For a set of 10 sheets that contain sulfur, a candidate with an ionisation energy of 5.03 eV, within 0.07 eV, was sought. The calculations were performed with VASP and HSE06+D3, one candidate at a time.

Values of the band gap are available from earlier calculations for all candidates and are collected in the following table.

```json
[
  {"candidate": "WMoS4", "form": "single layer", "band gap (eV)": 2.32},
  {"candidate": "InSbS", "form": "4 layers", "band gap (eV)": 1.77},
  {"candidate": "InS", "form": "single layer", "band gap (eV)": 2.63},
  {"candidate": "As2Te2S", "form": "parallel, Te over As", "band gap (eV)": 1.22},
  {"candidate": "SiS2", "form": "turned 180°, S over a deeper S", "band gap (eV)": 2.25},
  {"candidate": "V2Pd3S8", "form": "3 layers", "band gap (eV)": 2.28},
  {"candidate": "PdPt3S8", "form": "single layer", "band gap (eV)": 2.03},
  {"candidate": "ZrHf4S10", "form": "2 layers", "band gap (eV)": 1.99},
  {"candidate": "SbS2", "form": "2 layers", "band gap (eV)": 1.95},
  {"candidate": "ZrS3", "form": "2 layers", "band gap (eV)": 2.00}
]
```

Among sheets that contain sulfur, a larger band gap has been found in earlier results to go mostly with a higher ionisation energy, and the selection was guided accordingly. The search was started with InS, giving 6.86 eV. As the value was too high, InSbS was taken next because of its smaller band gap of 1.77 eV. A value of 5.42 eV was obtained. Since the value exceeded the target, As2Te2S, with a smaller band gap of 1.22 eV, was calculated next, yielding 5.07 eV. Since this result lies within the tolerance, the search was concluded with this crystal.